This search looks for the biaxial strain in the (010) plane at which the density of FeAs (Pnma) hits 8.32 g/cm³ to within 0.02 g/cm³, using MACE-MPA-0 as implemented in MACE. The setup allows runs at -2.4, -1.2, 0, +1.2 and +2.4 % and at nothing in between.

We start at 0 % and get 8.24 g/cm³. The current result is too low. It helps to recall that stretching a crystal usually lowers its density. Following that, we moved to -2.4 %, with a result of 8.40 g/cm³. Drawing a straight line through the last two points puts the target near -1.2 %. So we go to -1.2 %, which gives 8.32 g/cm³. That is within the tolerance, so the search ends here.

For reference, here are all the runs from this entry, in the order they were done.

```
strain (%)  density (g/cm³)
0                      8.24
-2.4                   8.40
-1.2                   8.32
```